The question is which of 8 crystals of space group P3m1 that contain sulfur has a volume per atom of 16.28 Å³, within 0.40 Å³. We calculate the volume per atom with revTPSS in VASP 6.6.1, one candidate at a time.

For each candidate the mean atomic mass is already available, as listed below.

| candidate | mean atomic mass (u) |
|---|---|
| RbLiSO | 35 |
| Hg2SeS | 128 |
| Al2CS | 25 |
| NaLiSO | 19 |
| Ga2CS | 46 |
| In2CS | 68 |
| GeSnSeS | 76 |
| CsLiSO | 47 |

Earlier results for crystals of space group P3m1 that contain sulfur show that those with a higher mean atomic mass mostly have a larger volume per atom. That gives us a way to choose the next candidate. So we try Hg2SeS first, and the volume per atom is 28.28 Å³. Since that's too high, we look for a lower mean atomic mass. For Ga2CS the mean atomic mass is 46 u, and the result is 16.07 Å³. So this crystal is the match, and the search ends after two runs.